Among 10 crystals of the ReO3 type, we searched for one with a transverse speed of sound of 2.02 km/s to within 0.10 km/s. Each candidate was calculated in turn with PET-MAD-S 1.6 as implemented in UPET 0.3.1.

For each candidate, the volume per atom has been calculated previously. The values are collected below.

```
candidate  volume per atom (Å³)
TcO3                      13.00
MoO3                      13.63
AlF3                      11.65
WO3                       13.67
WS3                       25.33
InF3                      17.64
WSe3                      29.22
ScF3                      16.37
ReO3                      13.14
OsO3                      12.99
```

Among crystals of the ReO3 type, a larger volume per atom mostly goes with a lower transverse speed of sound, according to earlier results. We use this to guide the search.

For the first candidate, WS3, the transverse speed of sound came out as 2.66 km/s.

Since the value was above the target, we chose a crystal with a larger volume per atom. The choice was WSe3, at 29.22 Å³, which gave 1.95 km/s.

It is therefore the crystal that was looked for. The search required two runs.